Selection from films with (11-20) faces that contain arsenic on the basis of electron affinity

Among 15 films with (11-20) faces that contain arsenic, the one with an electron affinity of 4.083 eV, within 0.070 eV, was sought. The electron affinity was calculated for one candidate at a time at the PBEsol level with GPAW.

Values of the mean nearest-neighbour distance are available from earlier calculations for all candidates and are collected in the following table.

| candidate | crystal structure | film | mean nearest-neighbour distance (Å) |
|---|---|---|---|
| GaAs(11-20) | wurtzite | 4.0 Å | 2.4078 |
| Ga2InSb2As(11-20) | P3m1 | 8.6 Å | 2.5751 |
| B3AsP2(11-20) | P3m1 | 9.8 Å | 1.9441 |
| Al3As2P(11-20) | P3m1 | 5.9 Å | 2.3970 |
| BeGeAs2(11-20) | P3m1 | 3.8 Å | 2.2291 |
| Ga2InSbAs2(11-20) | P3m1 | 6.3 Å | 2.5219 |
| AlGa2Sb2As(11-20) | P3m1 | 4.2 Å | 2.5155 |
| BaAgAs(11-20) | P6_3/mmc | 4.6 Å | 2.7557 |
| B3BiSbAs(11-20) | P3m1 | 3.7 Å | 2.0935 |
| Al2BiAs(11-20) | R3m | 4.2 Å | 2.4907 |
| Al5Sb3As2(11-20) | – | 11 Å, As at the surface | 2.5315 |
| GaInSbAs(11-20) | R3m | 10.8 Å | 2.5417 |
| B2SbAs(11-20) | R3m | 7.1 Å | 2.0828 |
| NaBeAs(11-20) | P6_3/mmc | 5.7 Å | 2.3591 |
| Al3AsPN(11-20) | P3m1 | 5.5 Å | 2.1162 |

For films with (11-20) faces that contain arsenic, earlier results indicate that the electron affinity is mostly smaller when the mean nearest-neighbour distance is larger. This relation was applied in selecting the candidates. For NaBeAs(11-20), the first candidate, the electron affinity was calculated as 3.272 eV. As the value was too low, B3BiSbAs(11-20) was taken next because of its smaller mean nearest-neighbour distance of 2.0935 Å. A value of 4.035 eV was obtained. With this value, the crystal sought was found, and no further candidates were examined.